Change in volume per atom of MgCu2 (cubic Laves) as a function of pressure

At what pressure does MgCu2 (cubic Laves) have a change in volume per atom of -4.76 %, within 0.50 %? Calculations with PET-OMat-S in UPET answer this. Calculations are available only at the following settings: 3, 6, 9 and 12 GPa.

The first run, at 3 GPa, gives -3.20 %. Too high a value at the very first setting, which lies at one end of the range, leaves settings on one side only. Of these, 9 GPa is tried next and gives -7.80 %. On a straight line through the previous two results the target falls at about 5.0 GPa. Running at 6 GPa, the nearest setting, gives -5.63 %. The target of -4.76 % lies between the results for the neighbouring settings 3 GPa and 6 GPa, but neither result is within the tolerance. The closest is 6 GPa, with -5.63 %. A straight line between the two results reaches the target at about 4.9 GPa.